Given 14 crystals that contain copper, we look for one whose density equals 9.48 g/cm³ within 0.20 g/cm³, calculating candidates one by one with rev-vdW-DF2 in VASP.

Each candidate's mean atomic mass, known in advance, is given below.

| candidate | mean atomic mass (u) |
|---|---|
| CuAgGe4N6 (Amm2) | 45 |
| TaCuRhRu (P4mm) | 112 |
| ZnCu2Pd (Heusler) | 75 |
| CuBiNF (R3m) | 76 |
| CuAuReCl6 (R3) | 73 |
| TiCuGe2O5 (P3m1) | 37 |
| Ba2Cu2O3 (C2/m) | 64 |
| CuO (rock salt) | 40 |
| CuS (zinc blende) | 48 |
| NiCuAgSn (Pmn2_1) | 87 |
| TiZnCu2S4 (I-42m) | 46 |
| Zn3Cu2Cl2O4 (I4/mmm) | 42 |
| CuBiSCl2 (Cmcm) | 75 |
| CdCu2PbS4 (P4mm) | 72 |

Among crystals that contain copper, a higher mean atomic mass mostly goes with a higher density, according to earlier results. The search uses this rule. A first calculation, for CuS, yields a density of 4.56 g/cm³. The result is below target, so a higher mean atomic mass is called for. NiCuAgSn has 87 u and comes out at 9.57 g/cm³. This crystal is the one sought, and the search ends.